Finding a crystal with a wanted minimum direct gap among crystals of four elements

We searched 14 crystals of four elements for a minimum direct gap of 3.58 eV within 0.20 eV, calculating one candidate at a time with DD-RSH-CAM in VASP. Relaxation of the structures was done earlier with r2SCAN.

The known mean atomic mass of each candidate:

| candidate | mean atomic mass (u) |
|---|---|
| GaPSe2S2 (C2) | 53.79 |
| LaYAl2O6 (P4/mmm) | 37.78 |
| Li2TaBiO6 (R3) | 49.98 |
| InPSe2S2 (C2) | 61.31 |
| Y2AlInN4 (P3m1) | 46.96 |
| MgPbAsP (I2_12_12_1) | 84.35 |
| LaAl2BiO6 (P4/mmm) | 49.78 |
| TaNbAl2O8 (P2) | 37.98 |
| BaHfN2O8 (P-3m1) | 39.32 |
| InPbAsSe (R3m) | 118.98 |
| Cu2ZnSnS4 (P-42c) | 54.93 |
| Cu2ZnSnS4 (I-4) | 54.93 |
| Sc2TaNbO8 (P2) | 40.98 |
| AlPSe2S2 (C2) | 46.67 |

For crystals of four elements, earlier results mostly pair a higher mean atomic mass with a smaller minimum direct gap, and this guides the search.

1. We start with Sc2TaNbO8, which gives 6.32 eV.
2. Above the target, hence Cu2ZnSnS4 (P-42c) next, whose mean atomic mass of 54.93 u is higher. Result: 1.68 eV.
3. From a straight line through the last two points, the mean atomic mass should be near 49.22 u. We choose LaAl2BiO6, with 49.78 u, and obtain 5.17 eV.
4. A straight line through the last two results puts the target at a mean atomic mass of about 52.13 u. Closest among those left is GaPSe2S2 (53.79 u), which gives 3.46 eV.

The target, 3.58 eV, is met within tolerance, so the search ends with this crystal after four runs.